# Crystals that contain niobium: selection by density of states near the Fermi level

The task is to find, among 12 crystals that contain niobium, one with a density of states near the Fermi level of 0.71 states/eV per atom to within 0.02 states/eV per atom. Candidates are calculated one by one with PBEsol in SIESTA.

Values of the mean nearest-neighbour distance from earlier calculations are given for each candidate in the table below.

```
candidate,structure,mean nearest-neighbour distance (Å)
TiNbO4,I-4m2,1.991
Nb2InC,P6_3/mmc,2.389
Nb6CoCu,Pm-3,2.571
NbInNi2,P4/mmm,2.632
NbMo,P2/m,2.703
NbSi4Ge4C,R3m,2.269
TiTa2NbC4,C2/m,2.194
TaNbW2,Pmmm,2.774
Nb2CN,P-3m1,2.205
TiNbAl2,I4/mmm,2.793
Nb3Sn,Pm-3n,2.715
HfTi2NbSi4,Pmmm,2.615
```

The choice is guided by earlier results for crystals that contain niobium, in which a larger mean nearest-neighbour distance is mostly accompanied by a higher density of states near the Fermi level.

The first candidate is Nb2CN, with a density of states near the Fermi level of 0.43 states/eV per atom. The value lies below the target, so Nb2InC, whose mean nearest-neighbour distance of 2.389 Å is larger, is calculated next, giving 0.44 states/eV per atom. With the result below the target, HfTi2NbSi4 follows, having a mean nearest-neighbour distance of 2.615 Å, which is larger. Its result is 0.57 states/eV per atom. The result falls short of the target. The next candidate is therefore Nb3Sn, whose mean nearest-neighbour distance is larger at 2.715 Å, and it yields 1.52 states/eV per atom. A linear estimate from the last two results places the target near a mean nearest-neighbour distance of 2.630 Å. The closest remaining candidate is NbInNi2, at 2.632 Å, which yields 0.73 states/eV per atom. As the value meets the target of 0.71 states/eV per atom within the tolerance, the search ends with this crystal.